The aim is to find the pressure at which CdSnO2 (P4mm) has a lattice parameter c of 4.4217 Å, to within 0.0080 Å. Calculations use r2SCAN+D3(BJ) in VASP. Calculations can be done at 0, 0.5, 1 and 2 GPa only.

We start at 0.5 GPa. The result is 4.3739 Å.
The value so far is too low. Since pressure usually shortens the lattice parameters, the next setting is 0 GPa. It gives 4.4203 Å.
The target is met within the tolerance, and the search is complete.